## A survey of crystals of space group Amm2 for a prescribed density

Which of 9 crystals of space group Amm2 has a density of 7.202 g/cm³, to within 0.100 g/cm³? To answer this, the density is calculated with revPBE in SIESTA 5.4.2 for one candidate at a time.

Known values of the mean atomic mass for all candidates are collected in the table below.

| candidate | mean atomic mass (u) |
|---|---|
| La2YAlO6 | 48.97 |
| ZrHfTi6N8 | 41.81 |
| BaCaHf2O6 | 63.04 |
| ZrTiSi4 | 41.91 |
| BaCaNb2O6 | 45.92 |
| SrCaTi2O6 | 31.94 |
| KLaHf2O6 | 63.10 |
| Y2Re4SiGeC2 | 104.74 |
| ZrNbSi4 | 49.41 |

In earlier results for crystals of space group Amm2, the mean atomic mass and the density mostly rise together, those with a higher mean atomic mass having a higher density. This serves as a guide to the choice.

The first candidate is BaCaNb2O6, for which the density comes out as 5.530 g/cm³.

The result lies below the target. A candidate with a higher mean atomic mass is therefore selected, namely KLaHf2O6, at 63.10 u, and its calculation yields 7.245 g/cm³.

This crystal is therefore the one sought, and the search ends.